# Screening point defects in crystals that contain scandium for a target defect formation energy

Which of 11 point defects in crystals that contain scandium has a defect formation energy of −2.354 eV, within 0.300 eV? Calculations with PBEsol in the unnamed code are run for one candidate at a time.

The table below lists the outward shift of the neighbours for each candidate. These values come from earlier calculations.

| candidate | crystal structure | defect | mean outward shift of neighbours (Å) |
|---|---|---|---|
| Y3Sc2Al3O12 | Ia-3d | Sc-on-Y antisite, cell of 80 atoms | −0.1 |
| ScCu2N2Cl | P-6m2 | Cl vacancy, cell of 23 atoms | 0.2 |
| ScAl3 | Cu3Au type | Sc vacancy, cell of 31 atoms | −0.1 |
| ScZn3AlO6 | R3m | Al-on-Zn antisite (site 2 of 3), cell of 33 atoms | −0.2 |
| ScZn3GaO6 | R3m | Zn vacancy (site 3 of 3), cell of 32 atoms | 0.3 |
| ScSbTe2Se | – | Te-on-Se antisite, sheet, cell of 35 atoms | 0.0 |
| Sc3AlCu2 | P4/mmm | Al-on-Sc antisite (8-fold site), cell of 24 atoms | −0.1 |
| Sc2MnPt9 | P4/mmm | Mn-on-Sc antisite, cell of 24 atoms | 0.0 |
| ScAl3O6 | Cm | O vacancy (next to 3 Al and 1 Sc), cell of 29 atoms | −0.1 |
| Sc3InN4 | Cmmm | Sc vacancy (site 2 of 2), cell of 31 atoms | 0.1 |
| YSc4N5 | I4/mmm | N vacancy (next to 5 Sc and 1 Y), cell of 49 atoms | 0.1 |

For point defects in crystals that contain scandium, those with a larger outward shift of the neighbours have mostly shown a higher defect formation energy in earlier results. The choice of the next candidate follows this pattern. For the first candidate, the Al-on-Sc antisite in Sc3AlCu2, the defect formation energy is 0.056 eV. Too high a value calls for a smaller outward shift of the neighbours. The candidate the Al-on-Zn antisite in ScZn3AlO6, with −0.2 Å, is calculated next and gives −2.176 eV. With this result the sought crystal is found. The search is complete.